**Search among films that contain phosphorus for a target electron affinity**

One candidate at a time, the electron affinity of 13 films that contain phosphorus is calculated with r2SCAN+rVV10 in VASP 6.6.1 until one comes to 3.992 eV, within 0.020 eV. The crystal structures had been relaxed beforehand with PBEsol.

The band gap of each candidate is known from previous calculations:

```
candidate          crystal structure                     film  band gap (eV)
AlGaInP3(010)                   Imm2                    7.9 Å           1.45
GaInAsP(11-20)                     –   8 Å, As at the surface           1.69
In5Sb2P3(110)                      –  10 Å, Sb at the surface           0.46
GaInSbP(11-20)                  P3m1                    8.4 Å           1.14
Al5As3P2(100)                  I-4m2                    4.0 Å           2.26
In3As2P(11-20)                  P3m1                    8.5 Å           1.32
InP(110)                 zinc blende                   16.6 Å           1.40
In5As2P3(110)                      –  10 Å, As at the surface           1.14
In2SbP(11-20)                   P3m1                    4.4 Å           1.80
Al3Ga2AsP4(11-20)                R3m                    3.9 Å           2.28
ScPO4(110)                  I4_1/amd                    9.3 Å           4.82
AlGa4As4P(100)                 I-4m2                    8.0 Å           1.27
In5P3N2(110)                       –   10 Å, N at the surface           0.19
```

Trend from earlier results, limited to films that contain phosphorus: larger band gap, mostly smaller electron affinity. Candidates are picked accordingly.

For Al5As3P2(100), the first candidate, the electron affinity comes out as 3.685 eV.

To bring the value up, GaInSbP(11-20) is taken next, with a smaller band gap of 1.14 eV. It gives 3.902 eV.

The straight line through the last two results reaches the target at a band gap of about 0.68 eV, and In5Sb2P3(110) (0.46 eV) is closest among those left. It gives 3.984 eV.

It matches the target of 3.992 eV. Search complete after three runs.